**The pressure at which ZnS (zinc blende) reaches a chosen mean nearest-neighbour distance**

The question is which pressure gives ZnS (zinc blende) a mean nearest-neighbour distance of 2.278 Å, to within 0.004 Å, and it is answered by PBEsol calculations in GPAW. Calculations are available only at 0, 2.5, 5, 7.5 and 10 GPa, so the answer has to be chosen from among these settings.

Starting at 0 GPa, the result is 2.319 Å. The result up to now is too high. It is known that pressure usually brings the atoms closer together, so the setting should be changed in that sense, and we therefore try 5 GPa, obtaining 2.276 Å.

Since this lies within the tolerance of the target value, we stop here, having made two runs in total. An interpolation between the runs puts exactly 2.278 Å at roughly 4.77 GPa.